**Searching crystals that contain oxygen for a wanted band gap**

I am searching 9 crystals that contain oxygen for a band gap of 4.0 eV, within 0.1 eV, calculating one candidate at a time with WC in Quantum ESPRESSO. From earlier calculations I already have the formation energy of each candidate:

```
candidate         structure  formation energy (eV/atom)
ScInO3                  R-3                      -2.618
CoPdO2                 R-3m                      -0.914
Cs2TaNbO6             Fm-3m                      -2.428
HfGeO4               P4/mmm                      -2.193
ScAlO3                 R-3c                      -3.271
SrTiO3     cubic perovskite                      -3.267
YAsO4              I4_1/amd                      -2.380
HfSnO4               P4/mmm                      -2.450
La3YO                 Pm-3m                      -1.184
```

Among crystals that contain oxygen, a higher formation energy has mostly gone with a smaller band gap in earlier results, so I let that guide the choice. For CoPdO2, the first candidate, the result is 0.0 eV. The result is below the target, so I picked ScInO3, with a lower formation energy of -2.618 eV/atom. Result: 3.2 eV. A straight line through the last two results puts the target at a formation energy of about -3.044 eV/atom. Among those left, SrTiO3 comes nearest (-3.267 eV/atom), and it gives 1.9 eV. With SrTiO3 the result got further from the target, so the formation energy alone does not decide it. To bring the value up I chose ScAlO3, whose formation energy of -3.271 eV/atom is lower. Its result is 4.0 eV. This is within tolerance, so the search ends here after four runs.